The ionisation energy of films with (100) faces: looking for a target value

Which of 11 films with (100) faces has an ionisation energy of 8.24 eV, within 0.10 eV? To find out, the ionisation energy was calculated for one candidate after another with HSE06@PBE in GPAW 26.7.0. Before these calculations, the structures were relaxed using a different method, PBEsol.

Values of the band gap from earlier calculations are available for all the candidates and are listed in the table.

```
candidate        crystal structure              film  band gap (eV)
InBAsP(100)                 Pmn2_1             7.4 Å           1.77
GaIn2P3(100)                  Imm2             8.1 Å           1.98
Zn2HgTe2Se(100)               Imm2             8.6 Å           1.94
Al2O3(100)                    C2/m            17.2 Å           6.18
Al2GaP3(100)                  Imm2             7.7 Å           2.09
Si3Ge(100)                    C2/m  12.7 Å, H-capped           1.44
MgGeN2(100)                 Pna2_1            13.7 Å           2.71
ZrHfO4(100)                  I-4m2             6.0 Å           5.62
BAsO4(100)                     I-4             4.5 Å           4.69
Ga3As2P(100)                  Imm2             5.9 Å           0.84
Ga3SbAs2(100)                   C2             6.2 Å           0.65
```

Earlier results for films with (100) faces show that those with a larger band gap mostly have a higher ionisation energy, and this was used to guide the choice of candidates. For the first candidate, Zn2HgTe2Se(100), the ionisation energy is 5.69 eV. Since the result is too low, I moved to Al2O3(100), whose band gap is larger at 6.18 eV, and this gives 8.19 eV. This lies close enough to the target of 8.24 eV, so the search ended with this crystal after two runs.